## Search over biaxial strain in the (001) plane for a given maximum atomic spin moment of Ti3CoRuMo (P4mm)

This search determines the biaxial strain in the (001) plane that gives Ti3CoRuMo (P4mm) a maximum atomic spin moment of 0.567 μB within 0.005 μB. Each run is an RPBE calculation in SIESTA. Before the present calculations, each structure was relaxed with PBE. The available settings are limited to -1, -0.5, 0, +0.5 and +1 %.

At 0 %, the first calculation gives 0.618 μB. Since the result is too high and the direction of change is unknown from one point, a run at −1 % is added. It yields 0.569 μB. This run is within the tolerance. No further settings are tried.